## Tuning the lattice parameter c of LaScO3 (R-3c) by pressure

The question for this entry: at which pressure does the lattice parameter c of LaScO3 (R-3c) reach 13.568 Å, within 0.010 Å? We answer it with PBEsol calculations in SIESTA 5.4.2. Calculations can be done at 0, 2, 4 and 6 GPa, and at no other setting.

The first run, at 0 GPa, gives 13.708 Å. The current result is too high. It helps to recall that pressure usually shortens the lattice parameters. Following that, we moved to 2 GPa, with a result of 13.633 Å. Drawing a straight line through the last two points puts the target near 3.7 GPa. So we go to 4 GPa, which gives 13.567 Å. This is close enough to the target of 13.568 Å, and the search stops after three runs.